Which of 11 crystals that contain scandium has a band gap of 0.417 eV, within 0.100 eV? To answer this, the band gap of one candidate after another is calculated with PBE in GPAW 26.7.0. The table below gives the formation energy of each candidate, taken from earlier calculations.

| candidate | formation energy (eV/atom) |
|---|---|
| ScGeSbTe4 (Cmme) | −0.38 |
| Lu2Mg9Sc (P-3m1) | −0.02 |
| ScNbSn2 (Pmn2_1) | −0.21 |
| ScAsO4 (I4_1/amd) | −2.19 |
| Y4MgScRh2 (R-3m) | −0.30 |
| YScIn2N4 (I4/mmm) | −0.69 |
| LaScTa2O8 (C2) | −3.12 |
| LaScO3 (P2/m) | −3.32 |
| YSc2AlN4 (Cmme) | −1.48 |
| YScSiGeO7 (P1) | −2.85 |
| ScGaCu2O4 (P-3m1) | −1.82 |

Among crystals that contain scandium, a higher formation energy has mostly gone together with a smaller band gap in earlier results, and the search uses this as a guide.

Starting with Y4MgScRh2, we obtain 0.000 eV. Since the last result is too low, YScIn2N4 is chosen next for its lower formation energy of −0.69 eV/atom. The calculation gives 0.000 eV. As the result falls short of the target, we turn to a crystal with a lower formation energy, namely YSc2AlN4 (−1.48 eV/atom), which yields 0.423 eV. This is the crystal the search was looking for, so no further candidates need to be checked.